To find the strain along [100] under uniaxial stress at which TaWMoP3 (Amm2) has a density of 10.516 g/cm³, within 0.005 g/cm³, a series of PBEsol calculations was run in the unnamed code. Only the settings -1.2, 0, +1.2 and +2.4 % were available for the runs.

A first calculation at 0 % returns 10.486 g/cm³. At this point the result is too low. It is known that stretching a crystal usually lowers its density. This points the search toward −1.2 %, where the value is 10.518 g/cm³. The value is close enough to the target, and the search ends after two runs.